Tuning the density of Co2NiPdPt2 (C2/m) by biaxial strain in the (001) plane

At which biaxial strain in the (001) plane does Co2NiPdPt2 (C2/m) have a density of 14.09 g/cm³, within 0.02 g/cm³? This is determined with PBE calculations in VASP. Runs are possible only at -1, -0.5, 0, +0.5 and +1 %.

The search begins at 0 %, with a result of 13.93 g/cm³.

Stretching a crystal usually lowers its density. As the value is too low, -1 % is the next setting to try. It gives 14.08 g/cm³. The target is met within the tolerance, which ends the search.